The share of Nb replaced by Ta at which LiNbGeO5 (Pnma) attains a prescribed effective hole mass

The target is an effective hole mass of 2.479 mₑ for LiNbGeO5 (Pnma), with a tolerance of 0.005 mₑ. The share of Nb replaced by Ta is varied between runs, each calculated with PBE in CP2K. At settings other than 25, 50, 75 and 100 %, no runs could be done.

The first run, at 25 %, gives 2.458 mₑ.

The first run was made at one end of the available range of settings, and its value was too low. Only settings on one side therefore remain, and the next run, at 50 %, gives 2.477 mₑ. With this value the tolerance is met, and the search is complete.